Calculations with PET-OMat-S in UPET are used to identify, among 12 crystals of space group P3m1, a crystal with a minimum optical phonon frequency of 41.11 cm⁻¹, within 5.00 cm⁻¹. Candidates are taken one at a time. For each candidate, the bulk modulus has been determined in earlier calculations:

<table>
<tr><th>candidate</th><th>bulk modulus (GPa)</th></tr>
<tr><td>MgZn5Te3Se3</td><td>45.03</td></tr>
<tr><td>NiAuSn2</td><td>89.19</td></tr>
<tr><td>In4Sb3P</td><td>39.63</td></tr>
<tr><td>GaAuBi2</td><td>37.26</td></tr>
<tr><td>ZnCdSe2</td><td>48.53</td></tr>
<tr><td>TiCrN</td><td>193.23</td></tr>
<tr><td>MgZnHgTe3</td><td>36.42</td></tr>
<tr><td>TiTaN</td><td>220.67</td></tr>
<tr><td>TiNb2MoN4</td><td>301.11</td></tr>
<tr><td>TiAlInP3</td><td>69.82</td></tr>
<tr><td>AlB2Sb2As</td><td>82.65</td></tr>
<tr><td>TiCrSiC3</td><td>167.20</td></tr>
</table>

Previous results for crystals of space group P3m1 show bulk modulus and minimum optical phonon frequency rising together in most cases, those with a higher bulk modulus having a higher minimum optical phonon frequency. This was used to direct the search.

Starting with AlB2Sb2As, the calculated value is 74.86 cm⁻¹.

This result is too high, so a crystal with a lower bulk modulus is taken next: MgZnHgTe3, with 36.42 GPa. It gives 25.45 cm⁻¹.

From the last two results, a linear estimate gives a bulk modulus of roughly 51.07 GPa. The nearest remaining candidate, ZnCdSe2, has 48.53 GPa and gives 42.47 cm⁻¹.

As the result lies within the tolerance, the search ended with this crystal.